Using PET-OMat-S in UPET, the change in volume per atom of 11 lanthanum-doped crystals is calculated one candidate at a time until one lies within 0.3 % of 4.1 %. For each candidate, the distance to the site's neighbours from earlier calculations is given in the table.

```
candidate   crystal structure                      defect  mean distance to neighbours (Å)
MgZnCd2O4                P3m1  La-doped, cell of 32 atoms                           2.2819
SrAl4                  I4/mmm  La-doped, cell of 25 atoms                           3.4794
Sc2Si2O7                Fd-3m  La-doped, cell of 44 atoms                           2.2870
SrPtSi                  P2_13  La-doped, cell of 24 atoms                           3.6568
MoN                    P6_3mc  La-doped, cell of 32 atoms                           2.3918
ThB6                    Pm-3m  La-doped, cell of 28 atoms                           3.0284
TiO2                 I4_1/amd  La-doped, cell of 30 atoms                           2.3041
CaClF                P6_3/mmc  La-doped, cell of 24 atoms                           2.3785
BaSrZn2Ge2              P-6m2  La-doped, cell of 24 atoms                           3.4529
BaMg2                P6_3/mmc  La-doped, cell of 36 atoms                           3.8171
Ba2H3NO6                P-62m  La-doped, cell of 24 atoms                           2.7478
```

Among lanthanum-doped crystals, a larger distance to the site's neighbours has mostly gone with a smaller change in volume per atom in earlier results, and the search uses this as a guide.

We start with La-doped Ba2H3NO6, which gives −6.6 %.

This lies below the target. With its smaller distance to the site's neighbours of 2.2819 Å, La-doped MgZnCd2O4 is calculated next and gives 4.2 %.

The crystal matches the target value 4.1 % within the tolerance, which ends the search.